The goal is the biaxial strain in the (100) plane at which Th3Si2 (P4/mbm) has a strain normal to the plane of -1.92 %, to within 0.20 %. Runs use SevenNet-l3i5 in SevenNet 0.13.0. Runs are only possible at the settings -2, -1, +1 and +2 %.

We start at +1 % and obtain -0.93 %. The value so far is too high. Since a crystal that is stretched in a plane usually gets thinner across it, the next setting is +2 %, which gives -1.85 %. With this result inside the tolerance, the search is complete.